Searching crystals that contain tantalum for a wanted density of states near the Fermi level

The task: among 10 crystals that contain tantalum, find one whose density of states near the Fermi level is 1.64 states/eV per atom, within 0.02 states/eV per atom. We run r2SCAN in the unnamed plane-wave code for one crystal at a time.

Here is the mean nearest-neighbour distance of each candidate, as found in earlier calculations.

| candidate | structure | mean nearest-neighbour distance (Å) |
|---|---|---|
| TaNbN2 | P4/mmm | 2.198 |
| TiTa3 | Fm-3m | 2.847 |
| HfTaN2 | P-3m1 | 2.246 |
| TaMo5 | P4/mmm | 2.737 |
| Ta4Al3Ru | Im-3m | 2.762 |
| TiTaRu2 | P-6m2 | 2.627 |
| TaWAs2 | Pmm2 | 2.577 |
| TiTaNb2C4 | P4mm | 2.180 |
| HfTa3Si4 | Pmmm | 2.604 |
| TaN | WC type | 2.226 |

We can lean on earlier results for crystals that contain tantalum. In those, crystals with a larger mean nearest-neighbour distance mostly had a higher density of states near the Fermi level. The choice follows this trend.

We start with TaNbN2. The result is 0.45 states/eV per atom. Too low. The next candidate should have a larger mean nearest-neighbour distance. We choose TiTa3, whose mean nearest-neighbour distance is 2.847 Å, and get 1.64 states/eV per atom. So the search ends here, after two runs. This is the crystal we wanted.